Calculations with LDA in GPAW 26.7.0 are used to find the thickness of a film with (10-10) faces at which the electron affinity of CdTe (wurtzite) equals 4.63 eV within 0.03 eV. Before these calculations, all structures had been relaxed with PBE. Runs are restricted to 4, 8.1, 12.1 and 16.2 Å, and the search is confined to these settings.

A first run at 12.1 Å yields 4.51 eV.

Since the result is too low and a single run says nothing about direction, 8.1 Å is tried next. The result is 4.35 eV.

The step took the result further from the target, so the search turns to 16.2 Å. It gives 4.63 eV.

That result is within the tolerance, and the search stops after three runs.